The question addressed is at which biaxial strain in the (001) plane the basal-plane lattice thermal conductivity at 300 K of MgO (rock salt) comes to 44 W/(m K), within 2 W/(m K). It is answered with PBEsol calculations in Quantum ESPRESSO 7.5. No settings other than -2.4, -1.2, +1.2 and +2.4 % can be used for runs.

The search is started at −1.2 %, where 62 W/(m K) is obtained. A second run at +1.2 % is needed, because the first value is too high and one run gives no direction. It yields 43 W/(m K). This lies within the tolerance of the target, and the search is stopped here.